This part searches for a value of the biaxial strain in the (001) plane that brings the volume per atom of Ti3VO8 (Cm) to 12.122 Å³. Results within 0.009 Å³ count as a match. The method is MACE-MPA-0, and the program is MACE. We were limited to runs at -1.5, -1, -0.5 and 0 %.

The first run, at 0 %, gives 12.246 Å³. So far the result is too high. Since stretching a crystal usually gives it more volume, the next setting should be -0.5 %. The run with -0.5 % gives 12.185 Å³. A linear estimate from the last two runs puts the target near -1.02 %. The closest setting I can use is -1 %. The result there is 12.127 Å³. This value is close enough to 12.122 Å³. No further runs are needed.